Which of 12 crystals that contain niobium has a density of 4.5 g/cm³, within 0.2 g/cm³? Calculations with PBE in VASP, one candidate at a time, can find out.

The table below lists the mean atomic mass of each candidate, known beforehand.

```
candidate     structure  mean atomic mass (u)
Zr2NbN3            R-3m                    53
Na2Nb       cubic Laves                    46
Nb2Br              Fddd                    89
Ta10NbAl4W           P1                   137
NbP           CsCl type                    62
NdNb          rock salt                   119
ZrNb2N4              Pm                    48
NbAl2N3           P-6m2                    31
Nb4Ga             Pm-3m                    88
Ba4Nb             Pm-3m                   128
YNb2O5           P6/mmm                    44
NbAl2N3            Cmmm                    31
```

For crystals that contain niobium, earlier calculations suggest that the density is mostly higher when the mean atomic mass is higher. The choice of candidates follows that trend.

1. Starting with Ta10NbAl4W, the calculation gives 13.0 g/cm³.
2. Since the value is above the target, NbAl2N3 (Cmmm) follows, its mean atomic mass of 31 u being lower. It returns 4.6 g/cm³.

This crystal fits, and the search ends here.